At which strain along [001] under uniaxial stress does the density of NbAl3 (I4/mmm) come to 4.529 g/cm³, within 0.006 g/cm³? Calculations with PBEsol in VASP answer the question. The data set contains runs at 0, +1.2, +2.4 and +3.6 % only.

The search begins at 0 %, which gives 4.611 g/cm³.
The value so far is too high. Since stretching a crystal usually lowers its density, the search moves to +1.2 %, which gives 4.571 g/cm³.
A linear estimate from the last two runs puts the target near +2.5 %. We run at +2.4 %, the closest setting available, and obtain 4.530 g/cm³.
The target, 4.529 g/cm³, is reached within the tolerance, and the search stops.